This section asks one question. What pressure gives AlGaIn2P4 (R3m) a density of 4.21 g/cm³, within 0.01 g/cm³? Runs with PBEsol in Quantum ESPRESSO settle it. We can compute results at 0, 1, 2 and 3 GPa, and at no other setting.

At 0 GPa, the first run yields 4.10 g/cm³. A value that is too low calls for a change of setting. Since pressure raises the density, the change went toward 1 GPa. This gave 4.15 g/cm³. The last two runs define a straight line. It meets the target near 2.2 GPa. The nearest setting we can use is 2 GPa, which gives 4.21 g/cm³. This meets the target of 4.21 g/cm³ within the tolerance. The search ends after three runs.

The table shows the full set of runs in their original order.

\begin{tabular}{lr}
\hline
pressure (GPa) & density (g/cm³) \\
\hline
0 & 4.10 \\
1 & 4.15 \\
2 & 4.21 \\
\hline
\end{tabular}